Target: a volume per atom of 17.900 Å³ for ZrMo2 (cubic Laves), within 0.030 Å³. Setting: biaxial strain in the (001) plane. Method: PBEsol in the unnamed plane-wave code. Calculations are available only at -2.4, -1.2, 0, +1.2 and +2.4 %.

At 0 %, the result is 17.791 Å³.

The current result is too low. It is known that stretching a crystal usually gives it more volume. The search therefore moves to +2.4 %, which gives 18.131 Å³.

The last two runs suggest, by a straight line, about +0.8 %. The closest setting we can use is +1.2 %. It yields 17.963 Å³.

No setting meets the tolerance. The target of 17.900 Å³ lies between the results for 0 % and +1.2 %, two neighbouring settings. The closer one is +1.2 %, with 17.963 Å³. A straight line between the two results reaches the target near +0.8 %.